We look for the thickness of a film with (110) faces at which CdSiP2 (I-42d) has a band gap of 2.079 eV. A difference of 0.002 eV is allowed. The runs use HISS+SOC in the unnamed code. The structures used here come from an earlier relaxation with HSE06. Only a fixed set of settings can be used. These are 6, 10, 14 and 18 Å.

The first setting is 6 Å. It gives 1.469 eV. We started at an extreme setting. The value there is too low. This leaves settings on one side only. Next comes 10 Å, with a result of 2.007 eV. Still not there. We continue in the same direction to 14 Å, which gives 2.076 eV. The last step went the right way, but not far enough. So we go on to 18 Å. It gives 2.080 eV. This is close enough to 2.079 eV. The search ends after four runs.